The pressure at which the lattice parameter a of CdCu2SiSe2S2 (Fmm2) reaches 7.8323 Å, within 0.0030 Å, is determined from HSE06 calculations performed with the unnamed code. The search was confined to the discrete settings 0, 0.5, 1 and 2 GPa.

The first run, at 0 GPa, gives 7.8971 Å. The value obtained so far was too high. Since pressure usually shortens the lattice parameters, the search was moved to 0.5 GPa, where 7.8802 Å was obtained. From a straight line through the two most recent results, the target is expected at about 1.92 GPa. At 2 GPa, the nearest available setting, 7.8333 Å is obtained. The tolerance is therefore satisfied, and the search was completed after three runs.